The aim was to find the biaxial strain in the (001) plane at which the refractive index of AuI (P4_2/ncm) reached 2.638, within 0.008. This was answered with PBE+D3(BJ) calculations in VASP 6.6.1. The set of settings was fixed in advance at 0, +1.5, +3 and +4.5 %, so runs could be made at these values only.

The first run, at 0 %, gave 2.759.

With the first run already at the end of the available settings and its result too high, only one side was left to search. The run at +3 % followed and gave 2.639. That met the target of 2.638 within the tolerance, so the search stopped.